Which of 13 crystals that contain phosphorus has a Debye temperature of 301.47 K, within 10.00 K, is determined by calculating the Debye temperature of one candidate at a time with PBE in CP2K. The table below lists the volume per atom of each candidate, taken from earlier calculations.

| candidate | structure | volume per atom (Å³) |
|---|---|---|
| Al4PN3 | P-43m | 12.8 |
| Ga2AsP | P3m1 | 22.4 |
| TaNbP2 | Pmm2 | 16.0 |
| Ca3GeP | Pm-3m | 32.0 |
| Hf2PC | P-3m1 | 15.0 |
| In4Sb2AsP | P3m1 | 32.5 |
| Al2AsP | P3m1 | 22.2 |
| AlInSbP | R3m | 28.2 |
| PtP2 | Pa-3 | 15.9 |
| Al2PN | P3m1 | 15.3 |
| B3SbAsP | P3m1 | 14.7 |
| B2SbP | P-4m2 | 14.8 |
| NbP4 | P4/mmm | 16.8 |

For crystals that contain phosphorus, earlier results indicate that the Debye temperature is mostly lower where the volume per atom is larger. This trend is used to select the next candidate.

NbP4 is calculated first. Its Debye temperature is 534.59 K.

Since the value exceeds the target, the search moves to a larger volume per atom and takes AlInSbP (28.2 Å³). Its result is 281.89 K.

As the result lies below the target, Ga2AsP is chosen next for its smaller volume per atom of 22.4 Å³. It yields 363.00 K.

The search ends without a match. Given the results so far and the rule that guided the search, the wanted crystal should have a volume per atom between 22.4 Å³ and 28.2 Å³, yet none of the untried candidates falls in that interval. The closest result was that of AlInSbP, at 281.89 K.